# Search among crystals of two elements for a crystal with a prescribed density

The search concerned 10 crystals of two elements. A density of 2.38 g/cm³, with a tolerance of 0.30 g/cm³, was to be found, and the candidates were calculated one at a time at the PW91 level with Quantum ESPRESSO.

For all candidates, the mean atomic mass was known beforehand. The values are given below.

```json
[
  {"candidate": "InSb", "structure": "wurtzite", "mean atomic mass (u)": 118},
  {"candidate": "NbAl3", "structure": "I4/mmm", "mean atomic mass (u)": 43},
  {"candidate": "CdTe", "structure": "wurtzite", "mean atomic mass (u)": 120},
  {"candidate": "HfC", "structure": "P6_3mc", "mean atomic mass (u)": 95},
  {"candidate": "NbN", "structure": "WC type", "mean atomic mass (u)": 53},
  {"candidate": "NbS", "structure": "NiAs type", "mean atomic mass (u)": 62},
  {"candidate": "Li3Ga2", "structure": "R-3m", "mean atomic mass (u)": 32},
  {"candidate": "TaN", "structure": "P-62m", "mean atomic mass (u)": 97},
  {"candidate": "SiO2", "structure": "P6_222", "mean atomic mass (u)": 20},
  {"candidate": "InRh", "structure": "CsCl type", "mean atomic mass (u)": 109}
]
```

In earlier results for crystals of two elements, candidates with a higher mean atomic mass mostly showed a higher density as well. The search is directed accordingly. TaN was calculated first, yielding a density of 14.06 g/cm³. Since the last result was too high, a candidate with a lower mean atomic mass was taken. For SiO2 (20 u), 2.38 g/cm³ was obtained. This crystal meets the tolerance and is recorded as the result of the search, which required two runs.